**Mean nearest-neighbour distance of crystals that contain silver: selection of a candidate**

The aim is to find which of 12 crystals that contain silver has a mean nearest-neighbour distance of 2.0253 Å, within 0.0400 Å. The mean nearest-neighbour distance is calculated for one candidate at a time with PBEsol in VASP.

Each candidate is listed below with its known mean atomic mass.

```json
[
  {"candidate": "Cs2K3AgTeO2", "structure": "P-4m2", "mean atomic mass (u)": 72.29},
  {"candidate": "TlAgSe2", "structure": "I4_1/amd", "mean atomic mass (u)": 117.55},
  {"candidate": "LuAgSi", "structure": "P-62m", "mean atomic mass (u)": 103.64},
  {"candidate": "BaAgAs", "structure": "P6_3/mmc", "mean atomic mass (u)": 106.71},
  {"candidate": "Mg2AgH3O", "structure": "P4/mmm", "mean atomic mass (u)": 25.07},
  {"candidate": "Cs2AgBiBr6", "structure": "Fm-3m", "mean atomic mass (u)": 106.21},
  {"candidate": "SrAg3AuSb2", "structure": "R3m", "mean atomic mass (u)": 121.67},
  {"candidate": "LaAgSO", "structure": "P3m1", "mean atomic mass (u)": 73.71},
  {"candidate": "InAgTeS", "structure": "R3m", "mean atomic mass (u)": 95.59},
  {"candidate": "K2AgBiI6", "structure": "Fm-3m", "mean atomic mass (u)": 115.64},
  {"candidate": "KEuAg5Pd5", "structure": "Cmm2", "mean atomic mass (u)": 105.21},
  {"candidate": "CrAgO2", "structure": "R3m", "mean atomic mass (u)": 47.97}
]
```

For crystals that contain silver, earlier results indicate that the mean nearest-neighbour distance is mostly larger when the mean atomic mass is higher. This rule guided the next choice. The search begins with LuAgSi, which gives 2.7019 Å. Because the result is too high, Mg2AgH3O is calculated next, as its mean atomic mass of 25.07 u is lower. It gives 2.0118 Å. The search ends here, as this crystal fits the target. In total, two runs were made.